We seek the biaxial strain in the (100) plane at which the density of ZrAs2 (Pnma) reaches 6.815 g/cm³ within 0.030 g/cm³, using calculations with PBE in VASP. The accessible settings are limited to 0, +1.5, +3 and +4.5 %.

The calculation at +3 % comes first and gives 6.624 g/cm³.

0 % is chosen next because the value is too low and stretching a crystal usually lowers its density. It gives 6.885 g/cm³.

From a straight line through the last two results, the target lies at about +0.8 %. We run at +1.5 %, the nearest setting available, and obtain 6.750 g/cm³.

Between the neighbouring settings 0 % and +1.5 % the result passes the target of 6.815 g/cm³, yet neither run is within tolerance. The nearest result is 6.750 g/cm³, from +1.5 %. Interpolating linearly gives about +0.8 % for the target.